Target: a volume per atom of 15.775 Å³ for WPb3O6 (Fm-3m), within 0.040 Å³. Setting varied: pressure. Method: r2SCAN in VASP. Values are available at 0, 1.5, 3 and 6 GPa. Other settings have no entries.

We start at 0 GPa. This gives 15.942 Å³. The last value was too high. It is known that pressure lowers the volume per atom. The next run therefore uses 1.5 GPa, and the result is 15.749 Å³. This matches the target of 15.775 Å³ within the tolerance. The search stops after two runs. The runs can be interpolated. This puts exactly 15.775 Å³ at about 1.30 GPa.